Here we search for the biaxial strain in the (100) plane that gives Re2MoO9 (P4/mmm) a mean nearest-neighbour distance of 1.8946 Å, within 0.0020 Å, using MACE-MPA-0 in MACE 0.3.16. Keep in mind that runs can be done at -2, -1, 0, +1 and +2 % and nowhere in between.

We start at +2 % and get 1.9093 Å. The current value is too high. Since stretching a crystal usually moves its atoms apart, we choose 0 %, and the result is 1.8953 Å. This meets the target of 1.8946 Å: 0 % gives 1.8953 Å, and the search ends after two runs.